Question: which of 10 elemental crystals has a maximum atomic spin moment of 0.54 μB, within 0.07 μB? The maximum atomic spin moment is calculated for one candidate at a time with LDA in FLEUR MaX-R8.1. The crystal structures had been relaxed with PBE before these calculations. Known values of the density of states near the Fermi level, from earlier calculations, are as follows.

| candidate | structure | DOS within 0.2 eV of the Fermi level (states/eV per atom) |
|---|---|---|
| Fe | bcc | 1.0 |
| Co | P6_3/mmc | 1.0 |
| Co | fcc | 1.2 |
| Ni | bcc | 1.9 |
| Co | I4/mmm | 1.5 |
| Ni | Fd-3m | 2.2 |
| Rh | Fd-3m | 2.4 |
| Co | Fd-3m | 1.4 |
| Ni | hcp | 2.1 |
| Fe | fcc | 1.8 |

Earlier results for elemental crystals show that those with a higher density of states near the Fermi level mostly have a smaller maximum atomic spin moment. This guides the choice of candidates. Run 1: Co (fcc), with 1.63 μB. The value is above target. A higher density of states near the Fermi level should help, so Ni (bcc) (density of states near the Fermi level 1.9 states/eV per atom) was run next and gives 0.55 μB. Since this crystal fits, the search stops after two runs.